So, for Ba2YInSe5 (Cmc2_1), we're looking for the biaxial strain in the (001) plane where the volume per atom comes out at 30.07 Å³, within 0.03 Å³. Each run is a PET-MAD-S 1.6 calculation in UPET 0.3.1. Before guessing, remember that the setting can only be -1, -0.5, 0, +0.5 and +1 %, because those are the runs we are able to do.

Our first run is at 0 %, and it returns 30.39 Å³. Here is the reasoning. The value is too high, and stretching a crystal usually gives it more volume. Following that, we pick −1 % and get 30.05 Å³. So we are within the tolerance of the target and can stop here.